Exercise: finding a target minimum optical phonon frequency among crystals of space group R3

We search 14 crystals of space group R3 for a minimum optical phonon frequency of 252.91 cm⁻¹, with a tolerance of 5.00 cm⁻¹, calculating one candidate at a time with PBE in the unnamed code. The mean atomic mass needs no calculation, as it is known for all candidates. It is shown in the table below.

<table>
<tr><th>candidate</th><th>mean atomic mass (u)</th></tr>
<tr><td>LaAl3O6</td><td>32</td></tr>
<tr><td>YScAlBiO6</td><td>47</td></tr>
<tr><td>Al3GaS6</td><td>34</td></tr>
<tr><td>Li2TaSbO6</td><td>41</td></tr>
<tr><td>Al3GaSe6</td><td>62</td></tr>
<tr><td>Sc2AlN3</td><td>26</td></tr>
<tr><td>Mg2SiGeO6</td><td>25</td></tr>
<tr><td>Ga3InO6</td><td>42</td></tr>
<tr><td>VCr2AlO6</td><td>28</td></tr>
<tr><td>LaSc2GaO6</td><td>39</td></tr>
<tr><td>Al3GaO6</td><td>25</td></tr>
<tr><td>AlB2N3</td><td>15</td></tr>
<tr><td>LuSc3Al2Ga2O12</td><td>35</td></tr>
<tr><td>Mg2HfSnO6</td><td>44</td></tr>
</table>

Previous work on crystals of space group R3 shows that a higher mean atomic mass mostly comes with a lower minimum optical phonon frequency, which gives us a sensible order in which to try the candidates.

1. First, YScAlBiO6 is calculated, giving a minimum optical phonon frequency of 110.92 cm⁻¹.
2. This is too low, so the next candidate should have a lower mean atomic mass: AlB2N3, with 15 u. It gives 256.04 cm⁻¹.

The target of 252.91 cm⁻¹ is met within the tolerance, so this is the crystal we wanted.